Goal: a refractive index of 2.33, within 0.06, among 13 crystals of space group Cc. One candidate per run, calculated with PBEsol in VASP. Earlier calculations give the band gap of each candidate:

| candidate | band gap (eV) |
|---|---|
| Si2CSO | 2.659 |
| AlGaSe3 | 1.451 |
| ZnBeCdTe3 | 1.541 |
| Ti2N2O | 1.389 |
| Be3Te2S | 1.827 |
| TiSiO4 | 4.095 |
| In2S3 | 1.550 |
| SiO2 | 5.602 |
| HfSiGeN4 | 1.440 |
| TiGeN2O | 2.577 |
| SiGeP2O | 1.048 |
| MgZnSeS | 2.212 |
| TiSiN2O | 2.495 |

Among crystals of space group Cc, earlier results show that a larger band gap mostly goes with a lower refractive index. This guides the choice of candidates.

The search starts with SiGeP2O, whose refractive index comes out as 3.02. Since the value is too high, the next candidate is Si2CSO, whose band gap is larger (2.659 eV). Result: 2.31. The crystal therefore meets the target 2.33, which completes the search.